The question in this section is which of 11 crystals of three elements has a mean nearest-neighbour distance of 2.56 Å, to within 0.02 Å. The mean nearest-neighbour distance was calculated one candidate at a time with PBEsol in the unnamed plane-wave code.

The following table lists the known mean atomic mass of each candidate.

```
candidate           mean atomic mass (u)
MgZr2Ti (P4/mmm)                      64
Zr3Ni3Sb4 (I-43d)                     94
Mg4Bi2O (I4/mmm)                      76
Zr3HfMn8 (P3m1)                       74
MnFeCo6 (P4/mmm)                      58
Cr2FeS4 (spinel)                      41
InAgS2 (P3m1)                         72
Si8Ge3Sn (P1)                         47
ZnCu2O4 (I4_1/amd)                    37
Mo6Si2Ge (P-62m)                      78
ZrTi2C3 (I4/mmm)                      37
```

For crystals of three elements, earlier results suggest that a higher mean atomic mass usually goes with a larger mean nearest-neighbour distance. This trend helped to decide which candidate to try next.

First, InAgS2 was calculated, and the result is 2.45 Å.

Since the result is too low, I moved to Mo6Si2Ge, whose mean atomic mass is higher at 78 u, and this gives 2.55 Å.

The result is within the tolerance of the target, which means this is the crystal being looked for. The search took two runs.